Finding the strain along [001] under uniaxial stress that gives Na2H2SO (Pm) a specified volume per atom

For Na2H2SO (Pm), the strain along [001] under uniaxial stress is sought at which the volume per atom equals 12.928 Å³ within a tolerance of 0.005 Å³. The calculations are done with LDA in GPAW. Runs are possible at -0.8, 0, +0.8 and +1.6 %, and at no intermediate or other setting.

Starting at 0 %, the calculation gives 12.941 Å³.

It is known that stretching a crystal usually gives it more volume. As the value so far is too high, the next setting lies on the side this indicates, and the run at -0.8 % gives 12.914 Å³.

The search ends without a setting that reaches 12.928 Å³ within the tolerance. Between the neighbouring settings -0.8 % and 0 % the target is crossed, but neither result is close enough. Of the two, 0 % comes closest with 12.941 Å³. Interpolating linearly gives about -0.39 %.